The strain along [001] under uniaxial stress at which the density of KLaTi2O6 (Amm2) attains 5.06 g/cm³, within 0.01 g/cm³, was located by means of PBE calculations in VASP. Runs are available at -2, -1, 0, +1 and +2 % and at no other settings.

We began at 0 %, which yielded 4.99 g/cm³. The value obtained so far was too low. Since stretching a crystal usually lowers its density, the next run used −2 %, which gave 5.06 g/cm³. With this value inside the tolerance, the search was concluded.